At which biaxial strain in the (0001) plane does the strain normal to the plane of HgZnTe2 (R3m) reach -0.653 %, within 0.200 %? To answer this, calculations with PET-OMAD-S in UPET are run at several settings. For this question we are restricted to runs at -2, -1, +1 and +2 %.

A first calculation at -1 % returns 0.759 %. The result up to this point is too high. It is known that a crystal that is stretched in a plane usually gets thinner across it, so the setting has to be shifted accordingly, and with +2 % the calculation gives -1.466 %. A straight line through the last two runs reaches the target at about +0.9 %. The nearest available setting is +1 %, and there the result is -0.792 %. This meets the target of -0.653 % within the tolerance, and so the search is finished.